## Finding the biaxial strain in the (010) plane at which Ga2InAs3 (Imm2) reaches a chosen volume per atom

For Ga2InAs3 (Imm2), we look for the biaxial strain in the (010) plane that brings the volume per atom to 25.947 Å³, allowing a tolerance of 0.040 Å³. Each run is a calculation with MACE-MPA-0 in MACE. It is worth stating the constraint explicitly: the only settings available for runs are -0.5, 0, +0.5 and +1 %.

A first run at 0 % yields 25.674 Å³. The value so far is too low. Since stretching a crystal usually gives it more volume, the next setting should lie on the side this indicates, and so we take +1 %, which gives 26.023 Å³. With the target between the values at 0 % and +1 %, we choose +0.5 %, which sits between them, and get 25.846 Å³. Between the neighbouring settings +0.5 % and +1 % the result passes the target of 25.947 Å³, yet neither run falls within the tolerance. The best we have is +1 %, which gives 26.023 Å³. If we interpolate linearly, the target corresponds to about +0.79 %.

The following table gathers the runs from the preceding steps, kept in their original order.

```
strain (%)  volume per atom (Å³)
0                         25.674
1                         26.023
0.5                       25.846
```